This search runs through 11 films with (110) faces that contain sulfur to find an electron affinity of 4.51 eV, allowing 0.10 eV. Calculations with HSE06@PBE in GPAW are done for one crystal at a time. Prior to the calculations, each structure was relaxed using r2SCAN. Values of the band gap from earlier calculations are given below for all candidates.

| candidate | crystal structure | film | band gap (eV) |
|---|---|---|---|
| SnSeS(110) | Imma | 5.3 Å | 1.9 |
| Cd3SeS2(110) | Cmc2_1 | 18.8 Å | 2.1 |
| BeS(110) | zinc blende | 15.5 Å | 3.8 |
| Ba2MgSO6(110) | Fm-3m | 8.2 Å | 2.9 |
| InAgS2(110) | I-42d | 6.3 Å | 2.6 |
| Pb7SeS6(110) | C2/m | 8.3 Å | 1.8 |
| Sr2SeS(110) | P4/mmm | 15.5 Å | 3.4 |
| SrS(110) | rock salt | 4.2 Å | 3.5 |
| CdHgS2(110) | Pmn2_1 | 14.6 Å | 1.7 |
| ZnS(110) | zinc blende | 7.7 Å | 3.6 |
| AgGaS2(110) | I-42d | 4.1 Å | 3.6 |

Previous results for films with (110) faces that contain sulfur relate the two properties. Those with a larger band gap mostly have a smaller electron affinity, and this directs the choice.

The first candidate is AgGaS2(110). Its electron affinity comes out as 3.48 eV. The value lies below the target. Next comes InAgS2(110), which has a smaller band gap, namely 2.6 eV, and gives 4.08 eV. The last two results, taken on a straight line, point to a band gap near 1.9 eV. The next candidate is therefore SnSeS(110), at 1.9 eV, which gives 4.49 eV. The search is complete. This crystal is the one that was looked for.